Using PBEsol in Quantum ESPRESSO, the minimum direct gap is calculated for one candidate after another, in order to find which of 15 crystals that contain antimony reaches 2.0 eV within 0.1 eV. Earlier calculations provide the mean nearest-neighbour distance for every candidate, as shown below.

```
candidate      structure  mean nearest-neighbour distance (Å)
InAlSb2              R3m                                 2.70
BaTaSbO6           F-43m                                 2.08
AlGaSbAs             R3m                                 2.51
Mg2SiSnSb4           I-4                                 2.67
B4SbAs2P           P-42m                                 2.05
BSbO4             P3_121                                 1.55
LiSbTe2             R-3m                                 2.99
VRuSb       half-Heusler                                 2.59
ScSb5O12            R-3m                                 2.01
Ba2AuSb          Heusler                                 3.52
Al2InSbAs2          Imm2                                 2.52
Ga3SbAsP            Imm2                                 2.46
AlIn2Sb3            Imm2                                 2.71
Nb2SbAsO8             P1                                 1.91
Sr3SbN             Pm-3m                                 2.78
```

The choice is guided by earlier results for crystals that contain antimony: where the mean nearest-neighbour distance is larger, the minimum direct gap mostly takes a smaller value. The first candidate is BSbO4, whose minimum direct gap comes out as 2.5 eV. The result lies above the target. The next choice is therefore Nb2SbAsO8, whose mean nearest-neighbour distance of 1.91 Å is larger. Its result is 2.0 eV. This crystal is therefore the one sought, and the search ends.